# Selection of a crystal by effective hole mass from crystals of space group P3m1 that contain sulfur

Among 10 crystals of space group P3m1 that contain sulfur, a crystal with an effective hole mass of 0.51 mₑ, within 0.01 mₑ, was sought by calculating the effective hole mass of one candidate after another with PBEsol in VASP.

For each candidate, the band gap had already been calculated. These values are as follows.

```
candidate,band gap (eV)
Mg5Hg3SeS7,0.6
Cd8SeS7,0.7
Zn3Pb3SeS5,0.5
MgBeCd2S4,1.7
Mg2HgS3,1.1
Mg3Cd5SeS7,1.1
ZnCd2S3,1.1
Mg3Zn2CdS6,1.9
Mg6Te2SeS3,1.4
Be3CdSe2S2,2.2
```

Among crystals of space group P3m1 that contain sulfur, a larger band gap has in earlier results mostly gone with a larger effective hole mass, which served as a guide in choosing the next candidate.

Starting with Cd8SeS7, the calculation gives an effective hole mass of 0.36 mₑ. Since the value falls short of the target, the next candidate is Mg6Te2SeS3, whose band gap is larger at 1.4 eV. Its result is 0.49 mₑ. The straight line connecting the two most recent results reaches the target at a band gap of about 1.5 eV, so MgBeCd2S4, with 1.7 eV, is calculated next. It gives 0.50 mₑ. This crystal is therefore the one that was sought, and the search ended there.